A net spin moment per atom of 0.774 μB, within 0.030 μB, is the target of this search among 9 crystals of space group F-43m. For each candidate, the net spin moment per atom is obtained from a separate PBEsol calculation in GPAW. Earlier calculations provide the mean nearest-neighbour distance for each candidate. These values are collected below.

| candidate | mean nearest-neighbour distance (Å) |
|---|---|
| MnNiRhSi | 2.51 |
| BaTiCuH6 | 1.95 |
| CaNbCrPbO6 | 2.11 |
| ZnCr4CuSe8 | 2.42 |
| BaNbCrPbO6 | 2.15 |
| SrNbCrPbO6 | 2.12 |
| Li4NiF7 | 1.84 |
| TiNbCo4 | 2.46 |
| Cr4AlCuSe8 | 2.42 |

Earlier results for crystals of space group F-43m show that those with a larger mean nearest-neighbour distance mostly have a larger net spin moment per atom. This is used to guide the choice of candidates. A first calculation is made for Li4NiF7, yielding 0.084 μB. This result is below the target, so a crystal with a larger mean nearest-neighbour distance is taken next: ZnCr4CuSe8, whose mean nearest-neighbour distance is 2.42 Å. It gives 0.788 μB. The search ends here, since this crystal reaches the target of 0.774 μB within the tolerance after two runs.